## Identification of a crystal with a target effective hole mass among crystals of space group P2_1

Which of 14 crystals of space group P2_1 has an effective hole mass of 1.60 mₑ, within 0.06 mₑ, was determined by calculating the effective hole mass of the candidates one by one with r2SCAN in VASP 6.6.1.

For each candidate, the band gap obtained in earlier calculations is summarized in the table below.

| candidate | band gap (eV) |
|---|---|
| Si2PN3 | 2.37 |
| NaAgGeS3 | 1.86 |
| Zn3MoN4 | 0.60 |
| Ge4SnC | 0.65 |
| In4TeS3 | 1.49 |
| LiAgGeS3 | 2.08 |
| MgCd2Se2S | 1.99 |
| La2YAlO6 | 4.63 |
| SiGeAs2O | 1.16 |
| SiGeSn2O8 | 2.24 |
| WTeO6 | 0.97 |
| VPb2Se2ClO8 | 1.54 |
| Ge2PN3 | 1.11 |
| Mg2SiGeN4 | 4.06 |

For crystals of space group P2_1, earlier results indicate that the effective hole mass is mostly larger when the band gap is larger. This relation was applied in selecting the candidates.

The calculation for Si2PN3, chosen as the first candidate, yielded 0.79 mₑ. The value being below the target, the next candidate was Mg2SiGeN4, which has a larger band gap (4.06 eV). It gave 1.61 mₑ. This crystal is therefore the one that was sought, and the search was ended.